Using the unnamed code with LDA, we determine the pressure at which the volume per atom of AlGaIn2O6 (P-6m2) comes to 10.700 Å³, allowing a tolerance of 0.020 Å³. Runs are limited to 0, 2, 4 and 8 GPa, and no intermediate settings are available.

The initial calculation at 8 GPa yields 10.528 Å³. So far the value is too low. It is known that pressure lowers the volume per atom. The search therefore moves to 4 GPa, which gives 10.710 Å³. This agrees with the target of 10.700 Å³ within the tolerance, and the search ends after two runs.